## Determination of the biaxial strain in the (001) plane at which BaCaSb4 (Pm) attains a given volume per atom

The question to be answered is at which biaxial strain in the (001) plane the volume per atom of BaCaSb4 (Pm) reaches 33.2 Å³, within 0.1 Å³. It is answered by calculations with PBE in the unnamed code. Calculations can be carried out at the following settings only: -0.8, 0, +0.8 and +1.6 %.

The first run, at 0 %, gives 32.6 Å³. It is known that stretching a crystal usually gives it more volume. With the current value too low, the setting is therefore moved to +1.6 %, and 33.2 Å³ is obtained. Since this lies within the tolerance, no further run is needed.